### Minimum direct gap of ZrTiPb2O6 (P4mm) as a function of biaxial strain in the (001) plane

Sought: the biaxial strain in the (001) plane that gives ZrTiPb2O6 (P4mm) a minimum direct gap of 2.014 eV, within 0.030 eV. All runs were made with PBE in PySCF. All calculations were performed on structures previously relaxed with PBEsol. No settings other than -2.4, -1.2, 0, +1.2 and +2.4 % were considered in the calculations.

The value obtained in the first run, at +2.4 %, is 1.780 eV. The extreme setting used first gave too low a value. Consequently, only the settings on one side were left to be tried, and the run with 0 % followed, yielding 1.995 eV. The deviation from the target is within the tolerance. The search was therefore closed.